## Matching a set transverse speed of sound within a group of crystals that contain indium

We look among 13 crystals that contain indium for a transverse speed of sound of 2.792 km/s within 0.100 km/s, calculating one candidate after another with SevenNet-0+D3(BJ) in SevenNet 0.13.0. Known volumes per atom of the candidates, from earlier calculations:

```json
[
  {"candidate": "AlGa3In2N6", "structure": "P3m1", "volume per atom (Å³)": 12.66},
  {"candidate": "Al2Ga2InP5", "structure": "Imm2", "volume per atom (Å³)": 21.14},
  {"candidate": "In4BiSb3", "structure": "P-4m2", "volume per atom (Å³)": 35.88},
  {"candidate": "GaInN2", "structure": "P3m1", "volume per atom (Å³)": 13.58},
  {"candidate": "ScInO3", "structure": "R3m", "volume per atom (Å³)": 13.01},
  {"candidate": "In5As4P", "structure": "R3m", "volume per atom (Å³)": 27.76},
  {"candidate": "AlIn4P5", "structure": "R3m", "volume per atom (Å³)": 24.37},
  {"candidate": "Y2ScInN4", "structure": "R3m", "volume per atom (Å³)": 13.16},
  {"candidate": "In5Sb4As", "structure": "Imm2", "volume per atom (Å³)": 33.64},
  {"candidate": "YScInN3", "structure": "Cmcm", "volume per atom (Å³)": 12.93},
  {"candidate": "ScAl2InO6", "structure": "R3", "volume per atom (Å³)": 10.09},
  {"candidate": "ZnIn2Se2S2", "structure": "Cmm2", "volume per atom (Å³)": 25.33},
  {"candidate": "In6BSb7", "structure": "R3", "volume per atom (Å³)": 31.73}
]
```

The choice is guided by earlier results for crystals that contain indium: a larger volume per atom mostly means a lower transverse speed of sound. First: AlGa3In2N6, giving 3.488 km/s. Too high. Next is Al2Ga2InP5, whose volume per atom is larger (21.14 Å³). Result: 2.773 km/s. This is the crystal sought. The search took two runs.